Adjustment of pressure to set the volume per atom of Pt3Sn (Cu3Au type)

The pressure at which Pt3Sn (Cu3Au type) has a volume per atom of 15.38 Å³ (tolerance 0.04 Å³) is determined from a series of PET-OMAD-S calculations with UPET. Calculations are available only at 0, 3, 6, 9 and 12 GPa.

An initial calculation at 0 GPa gives 16.04 Å³. It is known that pressure lowers the volume per atom. As the value so far is too high, the search continued with 6 GPa. The result was 15.59 Å³.

By a linear estimate from the two latest runs, the target lies at about 8.8 GPa. The run is made at 9 GPa, the nearest possible setting, and gives 15.39 Å³. This meets the target within the tolerance. No further runs were made.